## Finding the share of Y replaced by In that gives YN (rock salt) a chosen lattice parameter a

The question here is at which share of Y replaced by In the lattice parameter a of YN (rock salt) reaches 4.7126 Å, to within 0.0090 Å. We answer it with PET-OMat-S calculations in UPET 0.3.1. Runs were not possible at arbitrary settings. We could use 0, 25, 50, 75 and 100 % and no others.

A first run at 0 % returns 4.9040 Å.

With the starting setting at one extreme and its result too high, the remaining options all lay in one direction. Following that direction, 50 % was run next and gave 4.8240 Å.

Since the last step helped but did not reach the target, we take 75 %, further along, and get 4.7708 Å.

We moved in the right direction but stopped short of the target. Going on to 100 % gives 4.7141 Å.

The value is within the tolerance, which completes the search after four runs.